This section describes a search for the strain along [001] under uniaxial stress at which the calculated uniaxial stress of NiPt4Mo2Si5 (Pm) equals 3.52 GPa within 0.30 GPa. All runs used PET-OMat-S as implemented in UPET. Runs are available at -2, -1, +1 and +2 % and at no other settings.

We began at -2 %, which yields -3.51 GPa. Given that more stretching needs more tensile stress, and that the value found so far is too low, the search continues at -1 %. The result there is -1.73 GPa. The last two values, joined by a straight line, point to about +1.9 %. Since +2 % is the closest available setting, it was used next and gives 3.36 GPa. This meets the target within the tolerance, and the search is therefore complete.